Using LDA in Quantum ESPRESSO 7.5, we looked for the pressure at which the volume per atom of Sb (Pm-3m) equals 27.693 Å³ to within 0.040 Å³. Because runs can only be done at 0, 0.5, 1, 1.5 and 2 GPa, the question has to be settled at one of these settings.

The first run, at 0 GPa, gives 28.093 Å³. Our current value is too high. Physics points the way here: pressure lowers the volume per atom. Following that, we moved to 0.5 GPa and obtained 27.874 Å³. A linear estimate based on the last two runs suggests about 0.91 GPa, so the next run is at 1 GPa, which comes out at 27.665 Å³. With that, the result sits within the tolerance of the target, and the search closes after three runs.